To find the biaxial strain in the (10-10) plane at which the volume per atom of InAlN2 (P3m1) is 12.55 Å³, within 0.03 Å³, I ran a series of calculations with LDA in SIESTA. Bear in mind that the calculations can be set up at -2, -1, 0, +1 and +2 % and at no other settings.

The first run, at 0 %, gave 12.68 Å³. The value so far was too high, and since stretching a crystal usually gives it more volume, the next setting had to lie on the side that corrects this. I chose -1 %, which gave 12.53 Å³. Since this lies within the tolerance, the search was complete after two runs.